We search 10 crystals of space group P-43m that contain phosphorus for a bulk modulus of 84.3 GPa within 4.0 GPa, calculating each candidate separately with PBE+D3(BJ) in CP2K 2026.2.

The table below shows the mean nearest-neighbour distance of each candidate, as found in earlier calculations.

```
candidate	mean nearest-neighbour distance (Å)
Ga4As3P	2.42
Al4SbP3	2.41
Al4PN3	1.99
B4PN3	1.66
In4PN3	2.25
In4AsP3	2.58
In4As3P	2.61
Al4AsP3	2.38
In4SbP3	2.61
Al4As3P	2.41
```

For crystals of space group P-43m that contain phosphorus, earlier results link a larger mean nearest-neighbour distance to a lower bulk modulus in most cases, and the choice of the next candidate follows this trend. The search begins with Al4As3P, which gives 75.9 GPa. The result falls short of the target. We pick Al4AsP3, with a smaller mean nearest-neighbour distance of 2.38 Å, and obtain 83.3 GPa. The result falls within the tolerance of the target, so this crystal is the one sought, found after two runs.